The aim is to find, among 10 crystals of space group I4/mmm, a crystal whose density is 4.86 g/cm³ within 0.20 g/cm³. We calculate one candidate after another, using PBE in the unnamed plane-wave code.

The table below lists the known mean atomic mass of each candidate.

```json
[
  {"candidate": "Na2H5", "mean atomic mass (u)": 7.3},
  {"candidate": "Ge", "mean atomic mass (u)": 72.6},
  {"candidate": "AgBr3", "mean atomic mass (u)": 86.9},
  {"candidate": "YAl3N4", "mean atomic mass (u)": 28.2},
  {"candidate": "Ir", "mean atomic mass (u)": 192.2},
  {"candidate": "SiSn2Se4", "mean atomic mass (u)": 83.1},
  {"candidate": "Ti4Ta", "mean atomic mass (u)": 74.5},
  {"candidate": "B5C2", "mean atomic mass (u)": 11.2},
  {"candidate": "PbF2", "mean atomic mass (u)": 81.7},
  {"candidate": "PbS", "mean atomic mass (u)": 119.6}
]
```

To choose the next candidate, we rely on a trend seen in earlier results for crystals of space group I4/mmm: a higher mean atomic mass mostly comes with a higher density. The first candidate is Na2H5, and its density comes out as 0.82 g/cm³. Too low, so we move to a higher mean atomic mass and try YAl3N4 (28.2 u). Its result is 4.48 g/cm³. Since this falls short, the next candidate should have a higher mean atomic mass. We take Ge, with 72.6 u, and get 4.77 g/cm³. This crystal meets the target of 4.86 g/cm³ within the tolerance, which ends the search after three runs.